The question is which of 10 crystals of three elements comes within 0.05 mₑ of an effective hole mass of 1.67 mₑ. Calculations with r2SCAN+rVV10 in VASP check one candidate at a time. The crystal structures come from an earlier relaxation with PBE. Earlier calculations give the minimum direct gap of each candidate:

```
candidate  structure  minimum direct gap (eV)
YIn4N5          I4/m                      1.0
K2TeBr6        Fm-3m                      2.4
LiCuCl2       P4/mmm                      2.2
TiSi3C4         P3m1                      1.6
CdPbTe2         P3m1                      1.6
Hf5SiN8        F-43m                      1.6
ScInSe3           Cm                      0.9
YScN2         P4/mmm                      0.4
CdCO3           R-3c                      4.1
AlGa3P4          R3m                      2.0
```

Among crystals of three elements, earlier results show that a larger minimum direct gap mostly goes with a larger effective hole mass. This guides the choice.

The first candidate is LiCuCl2, with an effective hole mass of 0.94 mₑ. The value is too low. Next comes CdCO3, with a larger minimum direct gap of 4.1 eV, and it gives 1.78 mₑ. The value is too high. Next comes K2TeBr6, with a smaller minimum direct gap of 2.4 eV, and it gives 1.66 mₑ. This is the crystal sought. The search takes three runs in all.